A target ionisation energy among films that contain oxygen

The task was to identify, among 8 films that contain oxygen, a crystal with an ionisation energy of 7.416 eV ± 0.100 eV. I calculated candidates one by one using SCAN in GPAW 26.7.0. Structural relaxation was done separately, with PBEsol, before these runs. From earlier calculations I already have the band gap for every candidate, as shown in the following table.

```
candidate,crystal structure,film,band gap (eV)
SiO2(0001),P3_221,16.4 Å,4.43
ZrO2(001),–,"8 Å, O at the surface",4.28
SiGeO4(100),P-42_1m,8.6 Å,3.57
Ti3Se2O4(001),–,"7 Å, Se at the surface",0.84
Zr3Se2O4(001),–,"8 Å, Se at the surface",1.09
Y2O3(001),P-42_1c,11.7 Å,2.79
TiO2(001),–,"7 Å, O at the surface",1.95
Ti3S2O4(001),–,"7 Å, S at the surface",1.34
```

For films that contain oxygen, earlier results show that a larger band gap mostly goes with a higher ionisation energy, and I choose the next candidate on that basis.

I began with TiO2(001), whose ionisation energy I calculated as 6.502 eV. To bring the value up, I picked Y2O3(001), with a larger band gap (2.79 eV), and got 4.189 eV. The result for Y2O3(001) moved away from the target, against the rule of thumb, so band gap alone does not settle the matter. I continued the search. Since the value falls short of the target, I took SiO2(0001), whose band gap is larger at 4.43 eV. The result was 8.709 eV. From a straight line through the last two results, the target lies at a band gap of about 3.96 eV. The run for ZrO2(001), the nearest remaining candidate at 4.28 eV, gave 7.457 eV. This is the crystal the search was meant to find, and no further candidates need checking.